The aim here is to find the biaxial strain in the (010) plane at which the mean nearest-neighbour distance of ZnCdHg3Te4Se (Cm) reaches 2.7113 Å within 0.0010 Å, using PET-MAD-S 1.6 calculations in UPET 0.3.1. Runs are available at 0, +0.8, +1.6 and +2.4 % and at no other settings, which means the setting in question can only be one of these.

The first run, at +1.6 %, gives 2.7209 Å. It is known that stretching a crystal usually moves its atoms apart. With the current value too high, this pointed the search toward 0 %, and the run there gave 2.7025 Å.

A straight line through the last two runs reaches the target at about +0.77 %, so the nearest available setting, +0.8 %, is taken next and gives 2.7118 Å. The result is within the tolerance of the target, which concludes the search.